The aim is to find the share of S replaced by Se at which NaCu4S4 (P-3m1) has a lattice parameter c of 12.2551 Å, to within 0.0300 Å. The runs use r2SCAN in GPAW. Only the settings 0, 25, 50, 75 and 100 % are available, so the search is limited to these values.

We start at 100 % and get 12.6668 Å. The value from the first run, made at the extreme setting, is too high. With only one direction left, we take 50 % next. The result is 12.3913 Å.

A straight line through the last two runs reaches the target at about 25 %. The nearest available setting is 25 %, which gives 12.2727 Å. That result is close enough to the target of 12.2551 Å, and we stop after three runs.